Which pressure gives Sr2HfTiO6 (P4/mmm) a lattice parameter a of 5.631 Å within 0.005 Å? Runs with PBEsol in Quantum ESPRESSO answer this. Of all settings, only 0, 3, 6, 9 and 12 GPa can be used for runs.

Starting at 12 GPa, the result is 5.522 Å.
The result is too low, and pressure usually shortens the lattice parameters. The search therefore continues with 6 GPa, giving 5.573 Å.
A straight line through the last two results points to about -0.8 GPa. The nearest setting, 0 GPa, gives 5.631 Å.
That matches 5.631 Å within tolerance, and the search stops here, after three runs.